**Finding a crystal with a wanted Fermi velocity among crystals of space group Pmmm**

Target: a Fermi velocity of 4.200 ×10⁵ m/s, within 0.100 ×10⁵ m/s, among 12 crystals of space group Pmmm. Candidates are computed one by one using PBEsol in GPAW 26.7.0. From earlier calculations, the candidates have the following volumes per atom:

\begin{tabular}{lr}
\hline
candidate & volume per atom (Å³) \\
\hline
TaNbMo2 & 16.3 \\
NbCoAgRu & 14.1 \\
HfVSi2 & 14.9 \\
TiAlCoIr & 13.2 \\
AlNiCuMo & 12.9 \\
ScNbGa2 & 16.9 \\
TiTaAl2 & 16.1 \\
TaVSi2 & 14.1 \\
CoNiCu2 & 10.9 \\
NbCoRuMo & 14.0 \\
Ti2AlGa & 15.5 \\
Nb2GaRh & 15.5 \\
\hline
\end{tabular}

Earlier results show that, for crystals of space group Pmmm, the Fermi velocity is mostly higher when the volume per atom is larger. This guides which candidate comes next.

1. The first candidate is NbCoAgRu, with a Fermi velocity of 2.821 ×10⁵ m/s.
2. Too low. Next is TiTaAl2, with the larger volume per atom of 16.1 Å³, giving 4.117 ×10⁵ m/s.

That is within tolerance. This crystal is the one looked for, and the search ends.